Calculations with r2SCAN in VASP were used to determine at which strain along [11-20] under uniaxial stress the volume per atom of Co2NiRuSi8 (R3m) came to 13.00 Å³, within 0.01 Å³. Only the settings -4.5, -3, -1.5 and 0 % were available for the runs.

The search began at 0 %, which gave 13.16 Å³.
Because stretching a crystal usually gives it more volume, and the value obtained so far was too high, the appropriate next setting was -1.5 %. It gave 13.10 Å³.
A linear estimate from the last two runs put the target at about -4.0 %, so the next run was made at the nearest available setting, -4.5 %. It gave 13.00 Å³.
That value was close enough to 13.00 Å³, and no further runs were made. In total the search took three runs.